Among 15 crystals that contain oxygen, we look for a maximum zone-centre phonon frequency without LO shift of 614.23 cm⁻¹. Anything within 20.00 cm⁻¹ will do. The maximum zone-centre phonon frequency without LO shift comes from LDA calculations in GPAW 26.7.0, done for one candidate after another. We already know the mean nearest-neighbour distance of every candidate from earlier calculations. Here they are.

| candidate | mean nearest-neighbour distance (Å) |
|---|---|
| GeO2 (P3_121) | 1.75 |
| NaTi2BiO6 (P4mm) | 1.95 |
| Li2O (rutile) | 1.88 |
| HfSnO3 (cubic perovskite) | 2.20 |
| Ba2TaSbO6 (Fm-3m) | 2.20 |
| AlInCu2O4 (C2/m) | 1.87 |
| SrHfO3 (cubic perovskite) | 2.20 |
| BaPbO3 (cubic perovskite) | 2.29 |
| ScTlO2 (R-3m) | 2.28 |
| Na2O (rutile) | 2.24 |
| MgHfO3 (P4mm) | 2.00 |
| TaO (rock salt) | 2.20 |
| PbTiO3 (cubic perovskite) | 2.10 |
| ScAlO3 (R32) | 1.94 |
| Si3SnO8 (Pmmm) | 1.80 |

We can use a trend seen in crystals that contain oxygen. Those with a larger mean nearest-neighbour distance mostly have a lower maximum zone-centre phonon frequency without LO shift.

We start with ScTlO2. The result is 521.30 cm⁻¹. To bring the value up, the next candidate has a smaller mean nearest-neighbour distance: HfSnO3 (2.20 Å). The result is 616.02 cm⁻¹. So this is the crystal that matches the target of 614.23 cm⁻¹. The search ends.